The band gap of NaCl (rock salt) is to be brought to 5.220 eV (tolerance 0.040 eV) by varying the share of Cl replaced by Br. Each run uses rSCAN in GPAW. Settings that can be run are limited to 0, 25, 50, 75 and 100 %.

The first calculation, at 25 %, yields 5.618 eV. Above target. To find the direction, a second run at 50 %: 5.337 eV. Right direction, too short a step. Run at 75 %: 5.123 eV. 50 % and 75 % are adjacent settings. The target 5.220 eV lies between their results, but neither is within tolerance. Closest: 75 %, with 5.123 eV. Linear interpolation between the two reaches the target at about 64 %.

Each of the runs above appears in the following table, earliest first.

| share replaced (%) | band gap (eV) |
|---|---|
| 25 | 5.618 |
| 50 | 5.337 |
| 75 | 5.123 |